**Finding the biaxial strain in the (10-10) plane that gives CdZnS2 (P6_3mc) a chosen volume per atom**

We want to find the biaxial strain in the (10-10) plane at which CdZnS2 (P6_3mc) has a volume per atom of 21.267 Å³, give or take 0.040 Å³. To get there we run LDA calculations in SIESTA. Keep in mind that runs are possible only at -2, -1, 0, +1 and +2 %, and at no other setting.

We begin at 0 %, which gives 21.438 Å³.

The result is too high. It helps to recall that stretching a crystal usually gives it more volume. Following that, we try −1 %, which gives 21.247 Å³. That is within the tolerance of the target, so the search ends here.